## Which share of Se replaced by S brings MgSe (wurtzite) to the target lattice parameter a?

At which share of Se replaced by S does the lattice parameter a of MgSe (wurtzite) come to 4.1888 Å, within 0.0007 Å? We answer this with SevenNet-l3i5+D3(BJ) calculations in SevenNet 0.13.0. The settings we can compute are limited to 0, 2.78, 4.17 and 6.25 %.

To begin with, we calculate at 0 % and get 4.2031 Å. A first run at the outermost setting gave a value that was too high. The only way to go from there is toward the other end, so we tried 4.17 % next and got 4.1934 Å.

Following a straight line through the last two runs, the target falls at about 6.1 %. So the next run is at 6.25 %, the nearest available setting, giving 4.1885 Å. With that, the result is within the tolerance and the search is done.